### A search for band gap among crystals that contain indium

Which of 13 crystals that contain indium has a band gap of 1.308 eV, within 0.080 eV? The band gap is calculated with PBE0 in PySCF 2.15.1, one candidate at a time. For the record, LDA was used to relax the crystal structures before these values were calculated.

For every candidate, the mean atomic mass is known in advance, as the table shows.

```
candidate    structure  mean atomic mass (u)
ScInN2            Pmmn                    47
Ga3InSbP3          R3m                    67
InAs       zinc blende                    95
GaInAs2          P-4m2                    84
AlIn2Sb3          P3m1                   104
In4AsP3           Amm2                    78
AlIn3As4            Cm                    84
In2AsP          Pmn2_1                    84
In3AsP2           P3m1                    80
Sc2AlInN4         Pmm2                    36
GaIn3As4         P-43m                    89
In4SbP3          P-43m                    84
InSb       zinc blende                   118
```

For crystals that contain indium, earlier data suggest the mean atomic mass and the band gap mostly move in opposite directions: a higher mean atomic mass usually means a smaller band gap. This steers the search.

1. Candidate one is In3AsP2, and it gives 1.666 eV.
2. Above target. Next is GaIn3As4, chosen for its higher mean atomic mass (89 u), and it gives 1.310 eV.

This is the crystal we were looking for, found after two runs.